Which pressure gives Nb3VN4 (R-3m) the wanted density

We search for the pressure that brings the density of Nb3VN4 (R-3m) to 7.910 g/cm³, with a tolerance of 0.020 g/cm³. Each run uses r2SCAN in VASP 6.6.1. The calculations can be set up for the following settings and no others: 0, 4, 8 and 16 GPa.

At 0 GPa, the first calculation yields 7.825 g/cm³.

So far the result is too low. We know that pressure raises the density. This points to 8 GPa as the next setting, which gives 8.012 g/cm³.

Fitting a straight line to the last two results puts the target near 3.6 GPa. The run at 4 GPa, the nearest setting, gives 7.920 g/cm³.

This falls within the tolerance. The search is complete after three runs.